**Dependence of the surface energy of AlBN2 (Cm) on thickness of a film with (010) faces**

The thickness of a film with (010) faces is varied until the calculated surface energy of AlBN2 (Cm) comes within 0.030 J/m² of 1.917 J/m². All runs use SevenNet-l3i5 in SevenNet. The setting can take only the values 4.1, 5.4, 6.8 and 8.1 Å, and no others are available for calculation.

At 8.1 Å, the first run yields 1.368 J/m².

The value from the first run was too low, and that run already used an extreme setting. So the search can only go one way. 6.8 Å comes next and gives 1.463 J/m².

Since the last step moved toward the target without reaching it, the setting is taken further, to 5.4 Å, giving 1.501 J/m².

The previous step fell short of the target in the correct direction. A run further on, at 4.1 Å, yields 1.899 J/m².

This result lies within the tolerance, and the search ended.